**Matching a target shear modulus within a set of crystals that contain antimony**

Here we search among 11 crystals that contain antimony for a crystal with a shear modulus of 88.95 GPa, give or take 0.70 GPa. Each candidate is calculated separately with SevenNet-0 in SevenNet.

The table below lists the volume per atom of all candidates, taken from calculations done earlier.

```json
[
  {"candidate": "ZrNi2Sb", "structure": "P6_3/mmc", "volume per atom (Å³)": 16.148},
  {"candidate": "Ga3InSb2As2", "structure": "Cmm2", "volume per atom (Å³)": 28.291},
  {"candidate": "Ga5SbP4", "structure": "I-4m2", "volume per atom (Å³)": 22.210},
  {"candidate": "Al3InSb2P2", "structure": "R3m", "volume per atom (Å³)": 26.836},
  {"candidate": "In2SbAs", "structure": "P-4m2", "volume per atom (Å³)": 32.983},
  {"candidate": "Li2TaSbO6", "structure": "R3", "volume per atom (Å³)": 10.775},
  {"candidate": "MgZrNi2Sb2", "structure": "R3m", "volume per atom (Å³)": 19.168},
  {"candidate": "Ca8Bi3SbO2", "structure": "Amm2", "volume per atom (Å³)": 26.869},
  {"candidate": "InNiCuSb", "structure": "P2_1", "volume per atom (Å³)": 17.777},
  {"candidate": "Ga3InSbAs3", "structure": "Amm2", "volume per atom (Å³)": 26.730},
  {"candidate": "Al2Ga3InSb6", "structure": "P3m1", "volume per atom (Å³)": 31.197}
]
```

Earlier results for crystals that contain antimony show that those with a larger volume per atom mostly have a lower shear modulus, and we can use this to guide our choice.

To get started, we calculate Ga5SbP4 and obtain 24.96 GPa. This is too low, so we next try a crystal with a smaller volume per atom: Li2TaSbO6, whose volume per atom is 10.775 Å³. It gives 89.21 GPa. So this is the crystal we were looking for, with a result close enough to 88.95 GPa. The search took two runs.